Band gap across crystals of space group Immm: search for a target value

Among 10 crystals of space group Immm, I searched for one whose band gap is 2.5 eV to within 0.2 eV. Each candidate was calculated separately with HSE06 in VASP 6.6.1. The geometries come from a prior relaxation with PBE. Below, each candidate is shown with its mean atomic mass, known in advance.

| candidate | mean atomic mass (u) |
|---|---|
| Mg6SiGe2 | 35 |
| Rb2PtS2 | 86 |
| TiSi3O8 | 22 |
| Cd3TeSe2 | 104 |
| Si3GeO8 | 24 |
| Y2TaNbO8 | 48 |
| LuSc2N3 | 51 |
| Ge3SnO8 | 39 |
| BaCa2F6 | 37 |
| TiSn3O8 | 44 |

For crystals of space group Immm, earlier results show that a higher mean atomic mass mostly goes with a smaller band gap, and I choose the next candidate on that basis.

My first calculation was for Cd3TeSe2. It gave 0.0 eV. To bring the value up, I picked Rb2PtS2, with a lower mean atomic mass (86 u), and got 2.4 eV. That matches the target of 2.5 eV within the tolerance, so this is the crystal I was after.